At which strain along [100] under uniaxial stress does the minimum direct gap of Si2GeN4 (Pm) reach 3.638 eV, within 0.004 eV? We answer this with calculations using PBE in CP2K. We can only run the calculations at the following settings: 0, +0.5, +1 and +1.5 %. Values in between are not available.

We start at 0 % and get 3.664 eV.

Here is what we know so far: the first run used the end of the range, and its value is too high. The remaining settings all lie on one side of it. Trying +0.5 % next, we get 3.639 eV. We have hit the target of 3.638 eV closely enough, so no more runs are needed. In total the search took two runs.